At which share of Fe replaced by Co does the formation energy of FeMoB (P-62m) reach −0.428 eV/atom, to within 0.001 eV/atom? Calculations with PBEsol in GPAW 26.7.0 answer this. The choice is restricted to 0, 33.3, 66.7 and 100 %.

Starting at 0 %, the value comes out at −0.436 eV/atom. The first run used the setting at one end of the range, and its value was too low. Only settings on one side remain, so 33.3 % is next. It gives −0.433 eV/atom. The last two runs, joined by a straight line, point to about 89 %. The run is made at 100 %, the nearest setting, and gives −0.422 eV/atom. On a linear estimate the target lies at about 64 %. The nearest setting that can be used is 66.7 %. It gives −0.429 eV/atom. This is close enough, and the search ends.

Each run is listed below in the order it was done.

| share replaced (%) | formation energy (eV/atom) |
|---|---|
| 0 | −0.436 |
| 33.3 | −0.433 |
| 100 | −0.422 |
| 66.7 | −0.429 |